Steering the uniaxial stress of Al3InAs4 (P-43m) with the strain along [110] under uniaxial stress

At what strain along [110] under uniaxial stress does the uniaxial stress of Al3InAs4 (P-43m) reach 0.87 GPa, within 0.10 GPa? Calculations with PBE+D3 in GPAW 26.7.0 answer the question. The calculations could be run only at -1, -0.5, +0.5 and +1 %.

A first run at -0.5 % returns -0.48 GPa. So far the value is too low. Physics tells us that more stretching needs more tensile stress. That points the search toward +0.5 %. The run there gives 0.47 GPa.

The last two runs define a straight line. It hits the target at roughly +0.92 %. At +1 %, the nearest setting, the value is 0.93 GPa. This result is close enough to the target of 0.87 GPa. The search is over after three runs.